Target: a minimum direct gap of 6.37 eV within 0.20 eV, among 12 crystals that contain silicon. Each candidate is calculated in turn with revPBE in GPAW. Before these calculations, all structures were relaxed with PBE.

The candidates with their known mean atomic mass:

| candidate | structure | mean atomic mass (u) |
|---|---|---|
| GeSiC2 | R3m | 31.18 |
| MgSiO3 | R32 | 20.08 |
| Sc2Si2O7 | C2/m | 23.46 |
| ZrSiC2 | P3m1 | 35.83 |
| SiGeSn2O8 | Cmm2 | 38.84 |
| SiGeSn2O8 | Pmmm | 38.84 |
| SiO2 | C222_1 | 20.03 |
| Si5SnC6 | P3m1 | 27.60 |
| SiO2 | P6_322 | 20.03 |
| SiGeO4 | P2_1/c | 27.45 |
| MgSiO3 | Ibam | 20.08 |
| Si2SnO6 | C2 | 30.10 |

In earlier results for crystals that contain silicon, mean atomic masses and minimum direct gaps mostly move in opposite directions: a higher mean atomic mass usually means a smaller minimum direct gap. This guides the choice.

1. For SiGeSn2O8 (Cmm2), the first candidate, minimum direct gap is 0.98 eV.
2. Since the target is undershot, the next candidate is SiO2 (C222_1), whose mean atomic mass is lower at 20.03 u, and it returns 6.34 eV.

This crystal is the one looked for, and the search ends here.